For Ga2TeSe (P3m1), we vary the pressure and calculate the change in volume per atom with PBE+D3(BJ) in GPAW 26.7.0 until it meets -12.35 %, within 0.50 %. We can run calculations only at 2, 4, 6 and 8 GPa.

At 8 GPa, the first calculation yields -14.90 %.

The opening run at the extreme setting falls short of the target. This leaves settings on one side only, and 4 GPa comes next, with a result of -9.42 %.

The last two runs, joined by a straight line, point to roughly 6.1 GPa. At 6 GPa, the nearest available setting, the result is -12.41 %.

That is within the tolerance, which ends the search after three runs.

All runs described above appear in the table below, in the order in which they ran.

```
pressure (GPa)  change in volume (%)
8                             -14.90
4                              -9.42
6                             -12.41
```